One candidate at a time, calculations with PBE+D3(BJ) in GPAW determine the defect formation energy until one of 13 lithium interstitials in crystals that contain selenium gives −1.71 eV within 0.06 eV.

Earlier calculations give the maximum shift of a host atom of each candidate, as the following table lists.

```
candidate,crystal structure,defect,max. shift of a host atom (Å)
TiSe2,CdI2 type,"Li interstitial, cell of 28 atoms",0.07
Ga4Te3Se,P3m1,"Li interstitial, +2.25% biaxial strain in the (0001) plane, cell of 33 atoms",0.10
ZrSnSe4,P-3m1,"Li interstitial, cell of 25 atoms",0.15
Al2Se2BrCl,Pmm2,"Li interstitial, −1.2% biaxial strain in the (001) plane, cell of 25 atoms",0.08
WSe2,P6_3/mmc,"Li interstitial, −4.5% biaxial strain in the (0001) plane, cell of 25 atoms",0.94
NbWSe2S2,P3m1,"Li interstitial, cell of 25 atoms",0.08
W2Se3S,P3m1,"Li interstitial, cell of 25 atoms",0.97
GaSe,R3m,"Li interstitial, cell of 29 atoms",0.17
MoSe2,P6_3/mmc,"Li interstitial, cell of 25 atoms",0.99
SeS2,C2,"Li interstitial, cell of 25 atoms",0.61
Al2TeSe,R3m,"Li interstitial, cell of 29 atoms",0.11
WMoSeS3,P3m1,"Li interstitial, cell of 25 atoms",0.08
NbWSe4,Pmmn,"Li interstitial, cell of 25 atoms",0.09
```

The search relies on a trend from earlier results for lithium interstitials in crystals that contain selenium: where the maximum shift of a host atom is larger, the defect formation energy is mostly higher as well.

The search starts with the Li interstitial in WSe2, whose defect formation energy comes out at 0.15 eV. The result exceeds the target. The search moves to a smaller maximum shift of a host atom and takes the Li interstitial in TiSe2 (0.07 Å), which gives −1.73 eV. The search ends here, after two runs, with this crystal as the answer.